Finding the shear strain between [110] and [001] that gives Li2S (antifluorite) a chosen minimum direct gap

The aim here is a minimum direct gap of 5.38 eV for Li2S (antifluorite), to within 0.01 eV, by adjusting the shear strain between [110] and [001]. Each trial is a calculation with HSE06 in VASP. The atomic positions and cell shapes come from an earlier relaxation with PBEsol, a different method from the one used for the values themselves. It helps to keep in mind that the calculations cover just 0, +1.5, +3 and +4.5 %, and nothing beyond these settings.

The search opens at 0 %, with a result of 5.47 eV. The first run already used a setting at one end of the available range, and its result came out too high. That leaves only settings on one side to try, so the next run uses +3 %. It gives 5.39 eV. The value now falls within the accepted range around the target, so the search is complete after two runs.